## Finding the shear strain between [001] and [110] that gives BaTiO3 (cubic perovskite) the wanted band gap

The goal is a band gap of 1.696 eV for BaTiO3 (cubic perovskite), within 0.007 eV. We vary the shear strain between [001] and [110] and calculate each setting with PBEsol in VASP. The workflow accepts only 0, +1.5, +3 and +4.5 % as settings, so the answer has to come from this list.

Our first run uses +4.5 % and returns 1.642 eV. We begin at the edge of the range and get a value that is too low. This leaves one direction open, so we continue with +1.5 % and obtain 1.748 eV. Fitting a straight line to the last two runs puts the target near +3.0 %. We take +3 %, the closest setting, which yields 1.701 eV. This meets the target of 1.696 eV within the tolerance, which ends the search after three runs.